A crystal with a wanted effective hole mass among crystals that contain indium

We are given 12 crystals that contain indium and need one with an effective hole mass of 3.4 mₑ, to within 0.1 mₑ. Candidates are calculated one by one using PBE in SIESTA 5.4.2. Structural relaxation was not part of these runs: it had been done before with PBEsol.

Earlier calculations give the following values of band gap for the candidates.

| candidate | band gap (eV) |
|---|---|
| Ga3In2As3P2 (Cm) | 0.6 |
| ScGaIn2O6 (R3) | 2.4 |
| Sr3TaIn3Si2O14 (P321) | 3.0 |
| Sc2Al2InN5 (R3m) | 0.9 |
| Sc2Al2InN5 (R-3m) | 0.9 |
| Al3In2As4P (Imm2) | 1.3 |
| Al2In2SbAs3 (C2) | 0.7 |
| Y6ScInN8 (C2/m) | 0.5 |
| Ga4InAs2P3 (R3m) | 0.9 |
| LaSc2InO6 (R32) | 2.3 |
| Al5InAs3P3 (P1) | 1.5 |
| CsInO2 (P6_3/mmc) | 2.1 |

For crystals that contain indium, a larger band gap mostly goes with a larger effective hole mass, as earlier results show. We use this to choose.

To start, we take LaSc2InO6, which gives 0.8 mₑ. To bring the value up, the next candidate has a larger band gap: Sr3TaIn3Si2O14 (3.0 eV). It returns 3.5 mₑ. That result matches the target of 3.4 mₑ, and the search stops after two runs.